At what strain along [0001] under uniaxial stress does the minimum optical phonon frequency of GeTe (R3m) reach 85.3 cm⁻¹, within 1.0 cm⁻¹? We answer this with PBEsol calculations in GPAW 26.7.0. Pick from -1.2, 0, +1.2 and +2.4 %. Those are the only settings we can run.

We start at -1.2 %. The result is 67.9 cm⁻¹.
The first run sat at one end of the settings, and the value was too low. There is nowhere to go but the other way. So the next run uses +1.2 %, which gives 86.0 cm⁻¹.
This is close enough to the target of 85.3 cm⁻¹, and we stop after two runs.